**Setting the formation energy of Al7As4P3 (C2) by means of the share of As replaced by Sb**

I searched for the share of As replaced by Sb at which the calculated formation energy of Al7As4P3 (C2) equals -0.475 eV/atom within 0.010 eV/atom. All runs used PET-OMat-S in UPET. Only a fixed set of settings could be run, namely 0, 25, 50, 75 and 100 %.

The starting point was 50 %, where the value came out as -0.421 eV/atom. Too high a value and no indication of direction led to a second run, at 0 %, which yielded -0.541 eV/atom. A linear estimate from the last two results puts the target near 28 %. I used the closest available setting, 25 %, which gave -0.479 eV/atom. This falls within the tolerance, and the search was complete.